For MnFeNi6 (Fm-3m), the goal is a transverse speed of sound of 2.379 km/s, with a tolerance of 0.020 km/s. The setting to vary is the share of Ni replaced by Pt, and each run is a PET-OMat-S calculation in UPET 0.3.1. The available runs cover 33.3, 66.7, 83.3 and 100 % and nothing in between.

Starting from 83.3 %, the calculation gives 2.340 km/s. This falls short of the target, but with only one result the direction is unclear. A second run at 33.3 % gives 2.787 km/s.

Since the target falls between the values at 33.3 % and 83.3 %, we try 66.7 %, which sits between them, and get 2.446 km/s. No setting reaches the target of 2.379 km/s. It lies between the results for the neighbouring settings 66.7 % and 83.3 %, but neither is within the tolerance. The closer of the two is 83.3 %, with 2.340 km/s, and a straight line between the two results meets the target at about 77 %.